## Looking for the right minimum direct gap among crystals with the cubic perovskite structure

There are 8 crystals with the cubic perovskite structure to choose from, and the target is a minimum direct gap of 2.70 eV, within 0.09 eV. Each candidate gets its own mBJ calculation in VASP. The atoms sit where a prior relaxation with HSE06 placed them.

Known values of mean atomic mass for all candidates are collected below.

| candidate | mean atomic mass (u) |
|---|---|
| LaAlO3 | 43 |
| ZrGeO3 | 42 |
| TiGeO3 | 34 |
| HfGeO3 | 60 |
| LaInO3 | 60 |
| LaYO3 | 55 |
| SrSiO3 | 33 |
| GeSiO3 | 30 |

Guided by earlier results for crystals with the cubic perovskite structure, the search relies on the finding that those with a higher mean atomic mass mostly show a smaller minimum direct gap.

To begin, LaAlO3 is calculated. Its minimum direct gap is 4.24 eV. Too high, then. Next is HfGeO3, whose mean atomic mass of 60 u is higher, and it yields 2.64 eV. This is the crystal the search was looking for, found after two runs.